The mean nearest-neighbour distance of Ba2HfGeO6 (P4/mmm) should come to 2.1243 Å, within 0.0006 Å. Calculations in VASP 6.6.1 with PBEsol show at which strain along [100] under uniaxial stress this happens. Runs are possible only at -2, -1, 0, +1 and +2 %.

We start at 0 % and get 2.1303 Å. The current result is too high. It is known that stretching a crystal usually moves its atoms apart. This points to -1 %, which gives 2.1242 Å. The result is close enough to the target of 2.1243 Å. The search stops here. To reach 2.1243 Å exactly, interpolation suggests a setting of about -0.98 %.